### A search among crystals of space group Cm for a given band gap

The target is a band gap of 1.2 eV, within 0.1 eV, among 13 crystals of space group Cm. We evaluate the candidates singly with r2SCAN in GPAW 26.7.0. Earlier calculations give the formation energy of each candidate, as the table lists.

| candidate | formation energy (eV/atom) |
|---|---|
| Si3Ge2Sn3C4 | 0.52 |
| Ge2Bi2S5 | −0.30 |
| Mg2Ge2Te3S3 | −0.46 |
| Ge2As2Te4S | 0.01 |
| GaIn4BSb6 | −0.04 |
| ZnBeCdHgS4 | −0.74 |
| Ge2Bi2Te4S | −0.10 |
| Ge2Sb2Te4S | −0.05 |
| YSc2Al3N6 | −1.54 |
| MoAsP | −0.38 |
| Ge2Bi2Te3S2 | −0.12 |
| Si3Ge4Sn3 | 0.09 |
| Mg3Sc2Al3InO12 | −3.12 |

Earlier work on crystals of space group Cm shows the band gap mostly falling as the formation energy rises, so candidates with a higher formation energy are expected to have a smaller band gap.

Our first calculation, on Ge2Bi2Te4S, returns 0.6 eV.

Since the value lies below the target, we choose a lower formation energy and calculate Mg2Ge2Te3S3 (−0.46 eV/atom), which gives 0.0 eV.

The rule of thumb fails for Mg2Ge2Te3S3, whose result moves away from the target, showing that the formation energy does not settle everything. The search proceeds. Since the value lies below the target, we choose a lower formation energy and calculate YSc2Al3N6 (−1.54 eV/atom), which gives 1.4 eV.

Since the value lies above the target, we choose a higher formation energy and calculate ZnBeCdHgS4 (−0.74 eV/atom), which gives 1.2 eV.

The search therefore ends with this crystal after four runs.